Task for C (diamond): tune the share of C replaced by Ge until the shear modulus hits 229 GPa, within 20 GPa. All runs use r2SCAN in VASP. The setup allows runs at 0, 25, 50, 87.5 and 100 % and at no other settings.

The run at 100 % gives 55 GPa. At the extreme setting tried first, the value is too low, so only one direction is open. The next run takes 87.5 % and returns 59 GPa. We continue in the same direction, to 50 %, since the last step falls short. Result: 162 GPa. Drawing a straight line through the last two points puts the target near 26 %. At 25 %, the nearest option, we obtain 243 GPa. This is within the tolerance, so the search stops here.